Finding the pressure at which CdTe (wurtzite) attains a chosen minimum direct gap

This section concerns the pressure needed for the minimum direct gap of CdTe (wurtzite) to reach 0.831 eV, within a tolerance of 0.006 eV. I ran WC calculations in SIESTA at successive settings. Calculations can be carried out only at the following settings: 0, 0.5, 1 and 1.5 GPa.

I began at 0 GPa and obtained 0.754 eV.

My first run, at an end of the range of settings, fell short of the target. With every remaining setting on one side of it, I continued with 1 GPa and obtained 0.829 eV.

This lies within the tolerance around the target of 0.831 eV, so I ended the search after two runs.